## Minimum direct gap across crystals of two elements

I used HSEsol in the unnamed plane-wave code to find which of 15 crystals of two elements reaches a minimum direct gap of 1.73 eV. The tolerance was 0.10 eV, and each run covered one candidate. The geometries come from an earlier relaxation with r2SCAN. That is not the method behind the values here.

Below is the mean atomic mass of each candidate, known before the search.

```
candidate	structure	mean atomic mass (u)
SiGe	Cm	50
Nb2O5	I4/mmm	38
TiO2	Pnma	27
CaF2	fluorite	26
Si3N4	Fd-3m	20
GeO2	Pbcn	35
AlSb	wurtzite	74
Ge2C3	R-3m	36
Si3Ge2	R-3m	46
Si3Sn	P3m1	51
LiC	Immm	9
Nb2O5	P2/m	38
ZnS	zinc blende	49
Al2Ru	Fddd	52
ZnS	P6_3mc	49
```

For crystals of two elements, earlier results link the two properties in opposite directions. Those with a higher mean atomic mass mostly have a smaller minimum direct gap. I picked candidates on that basis. Si3N4 came first. Its minimum direct gap is 4.71 eV. Too high, so I picked Nb2O5 (I4/mmm), whose mean atomic mass is higher at 38 u. Its result is 2.30 eV. That is too high. So the next candidate has a higher mean atomic mass: ZnS (zinc blende), at 49 u. It gives 3.23 eV. ZnS (zinc blende) took the result further from the target. That shows the mean atomic mass is only a rough guide. With the value above the target, Al2Ru is tried next for its higher mean atomic mass of 52 u. The result is 1.73 eV. This is the one. The search among the crystals stops here.